Target: an effective hole mass of 0.73 mₑ, with a tolerance of 0.02 mₑ, from a pool of 9 crystals of three elements. We calculate candidates one by one with WC in SIESTA.

We already have the minimum direct gap for all candidates from earlier calculations. Here they are.

```
candidate          minimum direct gap (eV)
ScAl3N4 (Pm-3m)                        2.0
Na2ZnS2 (P2_1/c)                       2.4
BaLi2Se2 (I4/mmm)                      1.6
Al5AsP4 (Imm2)                         1.3
RbBiO2 (R-3m)                          1.5
MgSiAs2 (I-42d)                        1.2
InTlS2 (I4/mcm)                        0.7
Al6AsP5 (C222)                         1.4
Zn3CdTe4 (Cm)                          1.0
```

In earlier results for crystals of three elements, the effective hole mass was mostly larger where the minimum direct gap was larger. This tells us which candidate to try next. For Al6AsP5, the first candidate, the effective hole mass is 0.31 mₑ. Too low, which points to a larger minimum direct gap. ScAl3N4, at 2.0 eV, gives 0.42 mₑ. Too low. We move to a larger minimum direct gap and take Na2ZnS2, with 2.4 eV, which gives 0.72 mₑ. The search stops with this crystal, since it is the one we were looking for.